We look for the pressure at which Ag6AsPS6 (R3) has a volume per atom of 21.39 Å³, within 0.04 Å³. The runs use r2SCAN in VASP 6.6.1. The search is limited to 0, 0.5, 1 and 1.5 GPa. Runs at other settings are not possible.

Starting at 1.5 GPa yields 20.51 Å³. Because pressure lowers the volume per atom, a result that is too low calls for a move toward 0.5 GPa. That run gives 21.08 Å³. The linear estimate is about -0.04 GPa. We use 0 GPa, the nearest setting, and obtain 21.41 Å³. This lies within the tolerance of the target. The search took three runs.